# Finding a crystal with a chosen maximum zone-centre phonon frequency without LO shift among crystals of space group I4/mmm

Calculations with r2SCAN in VASP are used to find, among 11 crystals of space group I4/mmm, one whose maximum zone-centre phonon frequency without LO shift is 1672.79 cm⁻¹ within 10.00 cm⁻¹. Candidates are taken one at a time.

Values of the mean nearest-neighbour distance for all candidates, obtained in earlier calculations, are collected in the table below.

| candidate | mean nearest-neighbour distance (Å) |
|---|---|
| TaAl3 | 2.711 |
| ThRu2Ge2 | 2.612 |
| Hf2Cu | 2.828 |
| As2SeO2 | 2.290 |
| HfAu2 | 2.895 |
| VAl3 | 2.646 |
| CeCu2Si2 | 2.522 |
| NbAl3 | 2.709 |
| Hf2Au | 2.959 |
| Hf2Ag | 2.997 |
| YC2 | 1.678 |

In earlier results for crystals of space group I4/mmm, a lower maximum zone-centre phonon frequency without LO shift was mostly found where the mean nearest-neighbour distance was larger. This relation, limited to crystals of space group I4/mmm, is used to select candidates. Beginning with CeCu2Si2, the result is 430.27 cm⁻¹. That falls short, so the next candidate is YC2, with a smaller mean nearest-neighbour distance of 1.678 Å. The calculation gives 1677.23 cm⁻¹. YC2 meets the target with 1677.23 cm⁻¹.